**Locating a target effective hole mass among crystals of space group Cm**

One at a time, candidates from 14 crystals of space group Cm are calculated with PBEsol in VASP until one shows an effective hole mass of 0.145 mₑ, within 0.030 mₑ.

The minimum direct gap of every candidate is known from previous calculations and is collected in the following table.

| candidate | minimum direct gap (eV) |
|---|---|
| Li2HgSiTe3S | 0.7 |
| Zn5PbSe3S3 | 1.5 |
| Sc2GaIn2N5 | 1.9 |
| HgPb5Te5S | 0.9 |
| LiInMoO4 | 2.4 |
| Al5GaAs5P | 1.6 |
| AlGa7N8 | 2.1 |
| ZnHgS2 | 0.5 |
| Zn5SeS4 | 1.8 |
| CaMg2ZnCd2Se6 | 1.4 |
| MgZnHgTe3 | 0.8 |
| Ga5InAs3P3 | 0.6 |
| GaBiO3 | 2.8 |
| Si3PbC4 | 1.5 |

For crystals of space group Cm, previous results indicate that the effective hole mass is mostly larger where the minimum direct gap is larger. The search uses this to select candidates. Zn5SeS4 is taken first, with a result of 0.351 mₑ. To bring the value down, a crystal with a smaller minimum direct gap is needed. CaMg2ZnCd2Se6, with 1.4 eV, gives 0.457 mₑ. The value for CaMg2ZnCd2Se6 departs from the target, which the rule of thumb did not predict. The minimum direct gap is thus not all that counts, and the search proceeds. Since the value is too high, Ga5InAs3P3 is chosen next for its smaller minimum direct gap of 0.6 eV. It yields 0.148 mₑ. This crystal is therefore the one sought, and the search ends.